This entry seeks, among 11 crystals of space group Pm that contain molybdenum, one with a minimum optical phonon frequency of 44.25 cm⁻¹, within 2.00 cm⁻¹. The minimum optical phonon frequency is calculated for one candidate at a time with SevenNet-l3i5 in SevenNet. The table lists the bulk modulus for each candidate, known from earlier calculations.

```
candidate   bulk modulus (GPa)
TiCo3Ru3Mo                 240
Ti3MoSi4                   177
Hf2TiMoSi4                 176
Co3Ru3WMo                  273
TiNiMo2Ge8                 115
TaCo3Ru3Mo                 247
Cu2Ir2W3Mo                 269
HfTiMo2Si8                 181
Ti4W3MoSi8                 191
NbCo3Ru3Mo                 243
NbPt4W6Mo                  284
```

Among crystals of space group Pm that contain molybdenum, a higher bulk modulus has mostly gone with a lower minimum optical phonon frequency in earlier results, and the search uses this to choose. The search opens with TiCo3Ru3Mo, whose minimum optical phonon frequency comes out as 64.68 cm⁻¹. Since the result exceeds the target, NbPt4W6Mo follows, its bulk modulus being higher at 284 GPa. The result is 44.53 cm⁻¹. The search ends here, since this crystal meets the target of 44.25 cm⁻¹.